The aim is to find the biaxial strain in the (001) plane at which InAlSb2 (P-4m2) has a volume per atom of 31.47 Å³, within 0.04 Å³. The runs were made with r2SCAN in VASP 6.6.1. Only the settings -2.25, -1.5, -0.75 and 0 % are available for runs.

The search starts at 0 %, with a result of 32.21 Å³. Here the value is too high, and stretching a crystal usually gives it more volume. This points to -0.75 % as the next setting, which yields 31.97 Å³. Following a straight line through the last two runs, the target lies near -2.31 %. The next run uses -2.25 %, the nearest setting, and gives 31.47 Å³. This meets the target of 31.47 Å³ within the tolerance, and no further runs are needed.